Which of these 13 crystals that contain oxygen has a Young's modulus of 148 GPa, within 4 GPa? We find out by calculating one candidate after another with SevenNet-0 in SevenNet.

The table lists the formation energy of every candidate, taken from earlier calculations.

| candidate | formation energy (eV/atom) |
|---|---|
| Zn2In2CdO6 (R3m) | -1.3955 |
| LaAlO3 (Imma) | -3.3442 |
| Ti2Pb2SO5 (Amm2) | -2.1267 |
| ScAlIn2O6 (P-6m2) | -2.4125 |
| CaNb2PbO6 (P4/mmm) | -2.3435 |
| MgSiO3 (C2/m) | -2.8022 |
| Sr2Ca2As2O (Imm2) | -1.6648 |
| ZrTi2Pb3O9 (P4mm) | -2.3782 |
| Mg2Cd2SiSnO8 (Imm2) | -1.9617 |
| AlCuO2 (P3m1) | -1.6612 |
| Mg3ZnS2O2 (Cmmm) | -1.4553 |
| Sr4GeSnO8 (C2/m) | -2.4345 |
| ScInO3 (P2/m) | -2.4364 |

Earlier results for crystals that contain oxygen show that those with a higher formation energy mostly have a lower Young's modulus. That guides the choice here.

Starting with ScAlIn2O6, we get a Young's modulus of 168 GPa.

Too high, so we go to a higher formation energy: Ti2Pb2SO5 (-2.1267 eV/atom), which gives 76 GPa.

Join the last two results with a straight line and the target falls at a formation energy near -2.3504 eV/atom. We take CaNb2PbO6, with -2.3435 eV/atom, and get 145 GPa.

This crystal meets the condition, and the search ends here.